Target: a mean nearest-neighbour distance of 2.638 Å, within 0.040 Å. Candidates: 16 crystals that contain bismuth. Method: PET-OMAD-S+D3(BJ) in UPET 0.3.1, one candidate per run.

The following table lists the candidates with their mean atomic masses, which are known beforehand.

| candidate | structure | mean atomic mass (u) |
|---|---|---|
| Bi2Te2S | R3m | 141 |
| Bi2Sb2Te2Se3S | R3m | 119 |
| Bi3Te2Se | P3m1 | 160 |
| CaBiS2F | P4/nmm | 66 |
| Bi2SbSe3 | P3m1 | 129 |
| BiSb3S6 | R3m | 77 |
| Bi4SeS5 | Pm | 108 |
| Li2BiSbO6 | R3 | 44 |
| BiAsTe2Se | R3m | 124 |
| Bi2Sb2Te2Se3S | Pm | 119 |
| BiSbTe2Se | C2/m | 133 |
| Bi2Se3 | R-3m | 131 |
| Bi2Sb2Te3Se3 | R3m | 128 |
| AlBiO3 | R3c | 57 |
| ScBi2SbS6 | R3m | 78 |
| PbBi4Te7 | P-3m1 | 161 |

Earlier results show that mean nearest-neighbour distances of crystals that contain bismuth mostly rise with their mean atomic masses. The choice of candidates follows this.

1. Starting with PbBi4Te7, the result is 3.078 Å.
2. Since the value is above the target, Bi4SeS5 is chosen next for its lower mean atomic mass of 108 u. It yields 2.753 Å.
3. Fitting a straight line to the last two points, the target corresponds to a mean atomic mass near 89 u. ScBi2SbS6, at 78 u, is the nearest candidate left and yields 2.651 Å.

The result matches the target, which identifies this crystal as the one sought and ends the search.